Question: at which biaxial strain in the (11-20) plane does the strain normal to the plane of Sc2Ge2Te5 (P-3m1) reach −0.43 %, within 0.05 %? We answer this with rev-vdW-DF2 calculations in VASP 6.6.1. Only the settings -1, -0.5, +0.5 and +1 % are available for runs.

Run 1 is at −0.5 % and gives 0.25 %.

The last result is too high. The relevant physics is that a crystal that is stretched in a plane usually gets thinner across it. +0.5 % lies on the side this suggests. Its result is −0.22 %.

Drawing a straight line through the last two results gives about +0.95 %. The next run is at +1 %, the nearest option. The result is −0.44 %.

This matches −0.43 % within the tolerance. No further runs are needed.